Selecting from sheets that contain aluminium by ionisation energy

The aim is to find, among 8 sheets that contain aluminium, a crystal whose ionisation energy is 6.7 eV within 0.1 eV. Each candidate is calculated in turn with PBE0@PBE in GPAW. The calculations start from structures already relaxed with r2SCAN.

The following values of band gap for the candidates come from earlier calculations.

```
candidate       band gap (eV)
Al3Se2S                  3.38
AlGaTe2                  2.64
AlSe                     3.36
AlTe                     2.78
Al3GaTe4                 2.67
AlGa3Te4                 2.37
AlCl3                    7.88
Al2GaIn3Te2Se4           2.98
```

For sheets that contain aluminium, earlier results show that the ionisation energy is mostly higher when the band gap is larger, so the next candidate is chosen with that in mind.

The first candidate is AlGa3Te4, and its ionisation energy comes out as 5.7 eV. The result is too low. Next is AlSe, whose band gap is larger at 3.36 eV, and it gives 6.6 eV. This crystal meets the target within the tolerance, which ends the search.